**Which of the crystals that contain iron has the required maximum zone-centre phonon frequency without LO shift**

Which of 12 crystals that contain iron has a maximum zone-centre phonon frequency without LO shift of 194.24 cm⁻¹, within 20.00 cm⁻¹? We calculated the maximum zone-centre phonon frequency without LO shift for one candidate at a time with MACE-MPA-0 in MACE. From earlier calculations, the candidates have the following mean nearest-neighbour distances:

| candidate | structure | mean nearest-neighbour distance (Å) |
|---|---|---|
| Ga2Fe3Mo3C2 | P-4m2 | 2.1086 |
| Sc2Al4FeGe2 | I4/mmm | 2.5688 |
| Fe2NiRu | P4/mmm | 2.4990 |
| Ti2FeSnC | P4/mmm | 2.1870 |
| FeNi2Ir | Pmm2 | 2.5431 |
| Sc5FeSb3 | P6_3/mcm | 2.7976 |
| FeIrBi2O6 | P4mm | 2.0660 |
| Fe5CuRh4 | P4/m | 2.5743 |
| Ti4FeCoIr2 | R-3m | 2.6279 |
| FeCo2SnC | P4/mmm | 2.0675 |
| ZnCdFeNi | Pmm2 | 2.6081 |
| FeCo2Ni | Cmmm | 2.4977 |

The choice is guided by earlier results for crystals that contain iron: in these, a larger mean nearest-neighbour distance usually comes with a lower maximum zone-centre phonon frequency without LO shift.

1. For Ti2FeSnC, the first candidate, the maximum zone-centre phonon frequency without LO shift is 651.58 cm⁻¹.
2. That is too high, so next is a crystal with a larger mean nearest-neighbour distance: Ti4FeCoIr2, at 2.6279 Å. It gives 263.41 cm⁻¹.
3. Too high. A larger mean nearest-neighbour distance should help, so Sc5FeSb3 (2.7976 Å) comes next, giving 210.23 cm⁻¹.

That identifies the crystal sought, and no further candidates are needed.